The question here is at which pressure the volume per atom of HSeC2 (C2/c) reaches 13.546 Å³, within 0.090 Å³. We answer it with calculations using rVV10 in the unnamed code. Keep in mind that runs exist for 2, 4, 6 and 8 GPa only.

The search begins with a run at 6 GPa. The result is 12.074 Å³. Given that the value is too low and that pressure lowers the volume per atom, the appropriate next setting is 4 GPa. It yields 12.651 Å³.

From a linear estimate based on the last two runs, the target should lie at about 0.9 GPa. Running at 2 GPa, the closest available setting, gives 13.483 Å³. The result lies within the tolerance, and no further runs are needed.